Which biaxial strain in the (001) plane gives Mg4ZnO5 (I4/mmm) the volume per atom we want?

I want the volume per atom of Mg4ZnO5 (I4/mmm) to come to 9.49 Å³, within 0.02 Å³, and I search for the biaxial strain in the (001) plane that achieves this with r2SCAN calculations in VASP. Keep in mind that the calculations cover just -1.2, 0, +1.2 and +2.4 %. Values in between were not computed.

Starting at 0 %, I obtain 9.35 Å³.
With the value too low, I look at what we know: stretching a crystal usually gives it more volume. This points me to +2.4 %, and that run gives 9.65 Å³.
According to a linear estimate from the last two runs, about +1.1 % should hit the target. The nearest available choice is +1.2 %. It yields 9.50 Å³.
That is within the tolerance, which ends the search.